Searching among crystals that contain palladium for a chosen maximum zone-centre phonon frequency without LO shift

We look for a crystal with a maximum zone-centre phonon frequency without LO shift of 179.54 cm⁻¹, within 4.00 cm⁻¹, among 11 crystals that contain palladium. Each candidate is calculated separately with EAM, using LAMMPS 22 Jul 2025.

The mean atomic mass is already known for each candidate and is listed in the following table.

```
candidate         mean atomic mass (u)
Co3Pd (R-3m)                        71
Cu3Pd (I4/mmm)                      74
Ag3Pd (I4/mmm)                     108
Au6PdPt (P4/mmm)                   185
PdPt3 (Pmmm)                       173
CoNiPd2 (Cm)                        83
Fe3CoAuPd (Amm2)                    88
CoNiPd2 (P-6m2)                     83
AlPd7 (I4/mmm)                      96
Co4NiPd3 (Amm2)                     77
PdPt4 (R-3m)                       177
```

Earlier results for crystals that contain palladium show that those with a higher mean atomic mass mostly have a lower maximum zone-centre phonon frequency without LO shift. This trend guides the choice of the next candidate.

Starting with CoNiPd2 (P-6m2), we obtain 254.95 cm⁻¹. Since the last result is too high, PdPt3 is chosen next for its higher mean atomic mass of 173 u. The calculation gives 182.62 cm⁻¹. This is the crystal the search was looking for, so no further candidates need to be checked.